This search concerns Si6SnC7 (R3m): which biaxial strain in the (0001) plane gives a minimum direct gap of 2.81 eV, within 0.01 eV? Each run is an r2SCAN calculation in VASP. We can only run the calculations at 0, +1, +2 and +3 %.

Run one is at +3 %. It gives 2.83 eV. The value from the first run, made at the extreme setting, is too high. With only one direction left, we take +2 % next. The result is 2.81 eV. This is within the tolerance, so the search ends here.